Goal: find the strain along [100] under uniaxial stress at which the band gap of V2MoO8 (Cmm2) reaches 0.89 eV, within 0.01 eV. Calculated with PBEsol in CP2K 2026.2. Before these runs, all structures were relaxed with r2SCAN. Settings are limited to -1, 0, +1 and +2 %. Other values cannot be run.

First run at -1 %: 0.99 eV. The value from the first run was too high. That run was already at an end of the available settings. So the search moves to the one side left. Next is 0 %, with 0.93 eV. A line through the last two points hits the target near +0.7 %. Closest option is +1 %. Got 0.88 eV. Close enough to 0.89 eV. Search done after three runs.